Finding a crystal with a chosen defect formation energy among point defects in crystals that contain oxygen

The goal is a defect formation energy of 8.5 eV, within 0.6 eV, found among 10 point defects in crystals that contain oxygen. The defect formation energy of each candidate is calculated in turn with MACE-MPA-0 in MACE. For reference, the table below gives the outward shift of the neighbours of the candidates, taken from earlier calculations.

```
candidate	crystal structure	defect	mean outward shift of neighbours (Å)
Ba3Zr2HfO9	Cmmm	Hf-on-Zr antisite, cell of 30 atoms	0.0
NbBO4	I4_1/amd	Nb vacancy, cell of 35 atoms	0.1
ZnCdO2	P-4m2	Zn-on-Cd antisite, −2.4% biaxial strain in the (001) plane, cell of 32 atoms	-0.2
LuYO3	R32	O vacancy (site 1 of 2), cell of 29 atoms	0.1
LuGaIn2O6	R3	Ga vacancy, cell of 39 atoms	0.2
ZrO2	P4_2/nmc	Zr vacancy, cell of 23 atoms	0.4
MgTiO3	C2/m	O vacancy (5-fold site), cell of 29 atoms	0.2
LaYO3	P3m1	Y-on-La antisite (site 2 of 3), cell of 45 atoms	-0.1
HfZn2SnO6	R3	Hf vacancy, cell of 39 atoms	0.1
LiAuO	Cmme	Au vacancy, cell of 23 atoms	0.0
```

Earlier results for point defects in crystals that contain oxygen show that those with a larger outward shift of the neighbours mostly have a higher defect formation energy. We use this to choose the next candidate.

The first candidate is the Au vacancy in LiAuO. Its defect formation energy comes out at 0.5 eV. Since the result is too low, we turn to the Ga vacancy in LuGaIn2O6, which has a larger outward shift of the neighbours (0.2 Å). It gives 8.6 eV. This is the crystal we were looking for, so the search stops here.